**Band gap of ZnS (P6_3mc) as a function of thickness of a film with (10-10) faces**

This entry tracks a search over thickness of a film with (10-10) faces for ZnS (P6_3mc). The target is a band gap of 1.93 eV within 0.02 eV, and each run uses PBE in Quantum ESPRESSO 7.5. Available settings for the runs: 6.7, 10, 13.3 and 16.7 Å, and no others.

A first run is made at 16.7 Å and gives 1.83 eV.
Undershoot on run one, taken at the limit of the settings. Moving inward to 10 Å, the value is 1.92 eV.
That is within tolerance, so the search stops here.